Finding the biaxial strain in the (0001) plane that gives GaAlP2 (P3m1) a set in-plane stress

At which biaxial strain in the (0001) plane does GaAlP2 (P3m1) reach an in-plane stress of -4.0 GPa, within 0.4 GPa? PBEsol calculations in Quantum ESPRESSO answer this. Only the settings -2, -1, +1 and +2 % are available for runs.

Start at -1 %, which gives -2.0 GPa.

More stretching needs more tensile stress. With the value too high, the search moves to -2 %, which gives -4.1 GPa. The result is close enough to -4.0 GPa, so the search is complete after two runs.